**A step-by-step screen of crystals with the wurtzite structure for a wanted band gap**

This search asks which of 10 crystals with the wurtzite structure reaches a band gap of 4.1 eV, with a tolerance of 0.2 eV. The calculations use LDA in Elk and treat the candidates one by one. It is important to know that the atomic positions and cell shapes came from an earlier relaxation with PBE. Before calculating anything, we collect the known mean atomic mass of every candidate in a table.

```
candidate  mean atomic mass (u)
CuCl                         49
BN                           12
MgSe                         52
CuI                          95
WP                          107
HgS                         116
WC                           98
ZnSe                         72
GaN                          42
AlN                          20
```

Earlier work on crystals with the wurtzite structure shows a trend that helps here, since a higher mean atomic mass tends to come with a smaller band gap. Following this trend, we can pick the next candidate more sensibly.

The first candidate is WC, and the calculation gives a band gap of 0.0 eV.

The result is too low. Following our rule, we turn to BN, which has a lower mean atomic mass of 12 u, and obtain 5.0 eV.

Estimate by straight line: mean atomic mass ≈ 27 u. Next AlN (20 u): 4.1 eV.

So this is the crystal we were looking for, with a result close enough to 4.1 eV. The search took three runs.